We wanted to find the pressure at which the mean nearest-neighbour distance of TaPt2Te6 (C2/m) came to 2.6893 Å, within 0.0010 Å, and answered this with LDA calculations in SIESTA. Only 0, 1.5, 3 and 4.5 GPa were open to calculation, so the answer had to be chosen from among these values.

We began at 0 GPa and obtained 2.7118 Å. At this stage the value was too high. It is known that pressure usually brings the atoms closer together. The search therefore continued with 1.5 GPa, and the result was 2.7041 Å. A straight line through the last two runs reached the target at about 4.4 GPa. The nearest available setting was 4.5 GPa, which gave 2.6892 Å. With the result inside the tolerance around the target of 2.6893 Å, the search finished after three runs.